### The Debye temperature of crystals of space group C2/m: a targeted search

The aim is to find, among 12 crystals of space group C2/m, a crystal whose Debye temperature is 302.71 K to within 7.00 K. Candidates were calculated one after another using MEAM in LAMMPS.

The mean nearest-neighbour distance of each candidate is known from earlier calculations and is listed in the table below.

```
candidate	mean nearest-neighbour distance (Å)
Fe3CoNi8	2.506
CoPt	2.623
FeNi4	2.486
Cu6Pt	2.550
Ni5Pd2	2.568
CoNi5	2.493
Co3Ni2	2.493
MnCoNi6	2.494
Co3Pd	2.524
NiCu6	2.531
Fe5Ni	2.462
Ni5Pd	2.501
```

In earlier results for crystals of space group C2/m, crystals with a larger mean nearest-neighbour distance have mostly shown a lower Debye temperature. This observation is used to choose among the candidates. The value obtained for NiCu6, the starting candidate, is 370.38 K. To lower the result, a candidate with a larger mean nearest-neighbour distance is needed. Ni5Pd2, at 2.568 Å, gives 388.80 K. Against the rule of thumb, Ni5Pd2 takes the result further from the target. This indicates that the mean nearest-neighbour distance does not account for everything, and the search is continued. As the result exceeds the target, the search moves to a larger mean nearest-neighbour distance. The next candidate, CoPt (2.623 Å), yields 298.36 K. This crystal meets the target within the tolerance and is the one sought.